**Controlling the band gap of SiGe7Sn2C10 (C2) with the shear strain between [100] and [001]**

The question here is at which shear strain between [100] and [001] the band gap of SiGe7Sn2C10 (C2) comes to 1.551 eV, to within 0.007 eV. Calculations with r2SCAN in VASP are used to find it. The crystal structures used here had been relaxed beforehand with PBE. For this question, results are available only for 0, +0.75, +1.5 and +2.25 %.

Our starting point is 0 %. There the result is 1.682 eV. Too high at the first, end-of-range setting. That leaves settings on one side only. The next, +1.5 %, gives 1.608 eV. A linear estimate from the last two runs points to about +2.66 %. The nearest setting we can use is +2.25 %, and it gives 1.550 eV. This value is close enough to the target, so the search is finished.